A survey of crystals of the Cu3Au type for a chosen Debye temperature

We seek, among 11 crystals of the Cu3Au type, a crystal whose Debye temperature equals 101.0 K to within 7.0 K, calculating the Debye temperature of each candidate in turn with SevenNet using SevenNet-l3i5.

The volume per atom of each candidate is known from earlier calculations and is listed in the following table.

```
candidate  volume per atom (Å³)
CaPb3                      30.8
Pt3Pb                      17.7
NbIr3                      15.2
Cu3Pd                      12.8
Mn3Pt                      12.4
ScPd3                      16.2
Ag3Pt                      17.3
HfCo3                      13.0
ScGa3                      17.5
Ni3Pd                      12.1
TiPd3                      15.2
```

The choice of candidates was guided by earlier results for crystals of the Cu3Au type, in which a larger volume per atom is mostly accompanied by a lower Debye temperature.

Calculated first, Ag3Pt has a Debye temperature of 231.3 K. The value lies above the target, which points to a candidate whose volume per atom is larger. For CaPb3, with 30.8 Å³, the result is 96.6 K. This value matches the target of 101.0 K within the tolerance, so this crystal is the one sought.